In this exercise, the elastic constant C11 of 15 crystals that contain nitrogen is calculated candidate by candidate with SevenNet-0 in SevenNet, until one is found at 424 GPa within 10 GPa. We begin from the values of volume per atom found in earlier calculations, which are given for each candidate in the table.

```
candidate         volume per atom (Å³)
TiMoN2 (R-3m)                      9.6
Hf2MoN3 (P-3m1)                   11.2
Hf2TeN2 (P-3m1)                   16.4
Hf2MoCN2 (P-3m1)                  11.4
VW7N8 (P3m1)                      10.2
Hf5CN4 (R-3m)                     11.9
AlIn4N5 (I4/mmm)                  12.3
ZrHf3WMoN6 (R3)                   11.2
Zr2VCN2 (P-3m1)                   11.4
ZrHfTaN3 (P3m1)                   11.6
TaWCN (P3m1)                      10.9
ZrTiN2 (P4/mmm)                   11.1
V2CrWN4 (P-3m1)                    9.1
ZrTiInN (P-6m2)                   16.1
Y3AlN4 (R-3m)                     13.2
```

Earlier results for crystals that contain nitrogen show that those with a larger volume per atom mostly have a lower elastic constant C11. This guides the choice of the next candidate.

The search starts at TaWCN, whose calculated elastic constant C11 is 462 GPa. Too high a value calls for a larger volume per atom. The next candidate is Hf5CN4, at 11.9 Å³, and it yields 403 GPa. As the result is too low, we proceed to Hf2MoCN2, whose volume per atom of 11.4 Å³ is smaller. The calculation gives 349 GPa. The result for Hf2MoCN2 does not follow the expected tendency, moving away from the target. We conclude that the volume per atom is not all that counts and carry on. Since the value is too low, the next candidate should have a smaller volume per atom. We choose Hf2MoN3 (11.2 Å³), which gives 306 GPa. The result for Hf2MoN3 has moved away from the target, contrary to the rule of thumb. Evidently the volume per atom is not all that determines the outcome. The search continues. As the result is too low, we proceed to ZrTiN2, whose volume per atom of 11.1 Å³ is smaller. The calculation gives 418 GPa. The result matches the target of 424 GPa within the tolerance, so this is the crystal we were looking for.